For W4TeSe4S3 (Cm), the share of W replaced by Nb giving a formation energy of -0.7563 eV/atom (within 0.0200 eV/atom) is determined by a series of r2SCAN+D3(BJ) runs in VASP. Calculations are available for 0, 25, 50, 75 and 100 % only.

A first run at 75 % gives -0.9397 eV/atom. As the result is too low and its dependence on the setting is not yet known, 25 % is tried as a second point. It yields -0.7540 eV/atom. The target is thus met within the tolerance after two runs.